We searched 11 crystals of three elements for one with a band gap of 2.4 eV, within 0.1 eV, calculating the band gap of each candidate in turn with vdW-DF-C09 in SIESTA. All structures used here had first been relaxed with HSE06.

The following table lists the mean atomic mass, already known for each candidate.

```
candidate,mean atomic mass (u)
Ti3SiO8 (P3m1),25
Ca2PtO4 (Pbam),48
CsPbBr3 (Pnma),116
AlGaSe2 (I4/mcm),64
TiSiO4 (P6_3mc),23
TiSi3O8 (P3m1),22
CsPbI3 (Pnma),144
CaWO4 (I4_1/a),48
Zr3SnO8 (Immm),43
Mg2PN3 (Cmc2_1),20
ZrSnO4 (I4_1md),46
```

We used a trend seen in earlier results for crystals of three elements: a higher mean atomic mass mostly went with a smaller band gap.

The search began with ZrSnO4. Its band gap was calculated as 2.1 eV. With the result too low, we chose Zr3SnO8, whose mean atomic mass of 43 u was lower. Its calculation gave 2.4 eV. That result matched 2.4 eV within the tolerance, so the search stopped after two runs.